The biaxial strain in the (001) plane is varied until the band gap of K2NaCl3 (I4/mmm) comes to 6.25 eV, within 0.01 eV. The runs use HSE06@PBE in GPAW 26.7.0. The crystal structures were relaxed beforehand with PBE. Runs can only be done at -3, -2, -1 and 0 %.

The search starts at 0 %. The result is 6.15 eV. An end setting was tried first, and the value it gave lies below the target. The remaining candidates are therefore all on one side. -2 % is next and yields 6.25 eV. That lies within the tolerance around the target of 6.25 eV. The search stops here.